## Adjusting the strain along the line at right angles to a shortest lattice vector under uniaxial stress until GaInS2 (single layer) has the wanted minimum direct gap

I search for the strain along the line at right angles to a shortest lattice vector under uniaxial stress that gives GaInS2 (single layer) a minimum direct gap of 2.160 eV, within 0.020 eV. The runs use PBEsol in GPAW. I can run the calculations at -1.5, 0, +1.5 and +3 % and at no other settings.

The first result, at 0 %, is 2.067 eV. The value lies below the target. To find the direction, I add a run at +1.5 %, which gives 1.947 eV. A straight line through the last two runs reaches the target at about -1.2 %. The nearest setting available is -1.5 %, and it gives 2.170 eV. That result is close enough to 2.160 eV, and the search ends after three runs.